The task is to find, among 14 crystals of space group R3m that contain phosphorus, a crystal with a minimum optical phonon frequency of 71.0 cm⁻¹, give or take 5.0 cm⁻¹. Calculations with PET-OMat-S, carried out in UPET, are made for one candidate after another.

Each candidate's bulk modulus is available from earlier calculations, and the table that follows sets these values side by side.

\begin{tabular}{lr}
\hline
candidate & bulk modulus (GPa) \\
\hline
Ga4SbAsP2 & 58.63 \\
B2PN & 216.14 \\
B7Sb2As2P3 & 127.33 \\
SrPH & 34.84 \\
Al2In3P4N & 74.33 \\
AlB3As2P2 & 107.23 \\
AlGa4P4N & 84.52 \\
Ti2AlNi2P & 139.69 \\
Ga4InP5 & 71.27 \\
GaBP2 & 104.37 \\
Ga3In4P7 & 64.22 \\
Al5Sb3AsP & 55.79 \\
AlIn6As3P4 & 55.93 \\
Ga7Sb2As2P3 & 58.05 \\
\hline
\end{tabular}

In earlier results for crystals of space group R3m that contain phosphorus, a higher bulk modulus has mostly been accompanied by a higher minimum optical phonon frequency. We use this trend to decide which of the candidates to examine.

Our first calculation is for Al5Sb3AsP, and it returns a minimum optical phonon frequency of 40.0 cm⁻¹. The result falls short of the target. We therefore choose Ga4InP5, with its higher bulk modulus of 71.27 GPa, and the calculation gives 46.9 cm⁻¹. A linear estimate from the last two results places the target at a bulk modulus of roughly 125.34 GPa. Among those left, B7Sb2As2P3, with 127.33 GPa, is nearest, and its result is 66.2 cm⁻¹. This crystal is therefore the one the search was looking for.